## Which of the crystals of space group P3m1 has the required minimum direct gap?

Worked exercise: from a list of 12 crystals of space group P3m1, identify one with a minimum direct gap of 1.851 eV, give or take 0.100 eV. The calculations use r2SCAN in the unnamed code and are done one by one. Before these calculations were made, each structure was relaxed using PBEsol.

The table lists the candidates together with their mean atomic masses, which are already known.

```
candidate  mean atomic mass (u)
In2TlP3                    87.8
CdZnS2                     60.5
LaLuY2O6                   58.8
ZnGeO2                     42.5
Ti2Si3C5                   24.0
AlGa2BN4                   29.2
ScGa2InN4                  44.4
SiSn2CO8                   33.8
ZnCdSe2                    83.9
NaSbTe2                   100.0
YGa2InN4                   49.9
MgZnO2                     30.4
```

In earlier results for crystals of space group P3m1, those with a higher mean atomic mass have mostly had a smaller minimum direct gap, so we choose candidates with this in mind. The first candidate is LaLuY2O6, whose minimum direct gap comes out at 4.675 eV. Since the value is too high, we choose NaSbTe2, with a higher mean atomic mass of 100.0 u, and obtain 0.512 eV. The straight line through the last pair of results reaches the target at a mean atomic mass of about 86.7 u. We therefore take In2TlP3, whose mean atomic mass is 87.8 u, and find 0.316 eV. This result for In2TlP3 runs against the rule of thumb, showing that other things besides the mean atomic mass matter. The search continues. To bring the value up, we move to CdZnS2, whose mean atomic mass of 60.5 u is lower. Its result is 1.827 eV. This is the crystal we were looking for, so the search ends here.